Which of 11 arsenic-doped crystals that contain oxygen has a gap between filled and empty levels of 2.8 eV, within 0.1 eV? To answer this, the gap between filled and empty levels is calculated for one candidate at a time with PBEsol in VASP 6.6.1.

The following table lists the distance to the site's neighbours of each candidate, known from earlier calculations.

```
candidate  crystal structure                      defect  mean distance to neighbours (Å)
LiInO2                  R-3m  As-doped, cell of 28 atoms                            2.609
LiTaO3                   R3c  As-doped, cell of 40 atoms                            1.882
ZnSnBi2O6                 R3  As-doped, cell of 40 atoms                            2.296
SiO2                      C2  As-doped, cell of 24 atoms                            2.339
YTaO4                   P2/c  As-doped, cell of 24 atoms                            2.416
SiCO4                 I4_1md  As-doped, cell of 24 atoms                            1.734
Ba2ZrHfO6             P4/mmm  As-doped, cell of 30 atoms                            2.544
Ba2HfTiO6               P4mm  As-doped, cell of 30 atoms                            2.556
Mg7ZnO8                 P2/m  As-doped, cell of 32 atoms                            2.366
KBi2SbO6                  R3  As-doped, cell of 40 atoms                            1.887
NbPO5                 P4/nmm  As-doped, cell of 28 atoms                            1.685
```

For arsenic-doped crystals that contain oxygen, earlier results indicate that the gap between filled and empty levels is mostly smaller where the distance to the site's neighbours is larger. This trend guides the choice.

1. For the first candidate, As-doped Ba2HfTiO6, the gap between filled and empty levels comes out as 0.2 eV.
2. This is too low, so a crystal with a smaller distance to the site's neighbours comes next: As-doped KBi2SbO6, whose distance to the site's neighbours is 1.887 Å. It gives 2.6 eV.
3. According to a linear estimate from the last two results, the target corresponds to a distance to the site's neighbours of about 1.831 Å. The nearest remaining candidate is As-doped LiTaO3, at 1.882 Å, which yields 2.7 eV.

That crystal meets the target of 2.8 eV, and the search stops here.